I ask which of 11 crystals that contain chlorine has a volume per atom of 12.88 Å³, within 0.80 Å³, and calculate the volume per atom one candidate at a time with PBE in VASP. For guidance, the table below gives the known mean atomic mass of each candidate.

```
candidate            mean atomic mass (u)
LaBe2N2Cl (P-6m2)                      37
BaCu2PCl (I4mm)                        66
CsKPtBr3Cl3 (R3m)                      79
Li2ClF (P4/mmm)                        17
Mg2CdPI2Cl (P4/mmm)                    69
KClO4 (F-43m)                          23
Ta2Ag2P3Cl3 (Amm2)                     78
Cs2TaCl6 (Fm-3m)                       73
Y4PClO4 (P2/m)                         49
GaCuAsCl (Cc)                          61
CsKLaAgCl6 (F-43m)                     63
```

Among crystals that contain chlorine, a higher mean atomic mass has mostly gone with a larger volume per atom in earlier results, and I rely on this to choose among the candidates.

GaCuAsCl is calculated first and gives 24.29 Å³.

Too high. A crystal with a lower mean atomic mass comes next, namely KClO4 at 23 u, which gives 18.52 Å³.

Since the value is too high, the next candidate should have a lower mean atomic mass. I take Li2ClF (17 u), which yields 13.20 Å³.

This crystal is the one sought, as its value is close enough to 12.88 Å³ to meet the tolerance.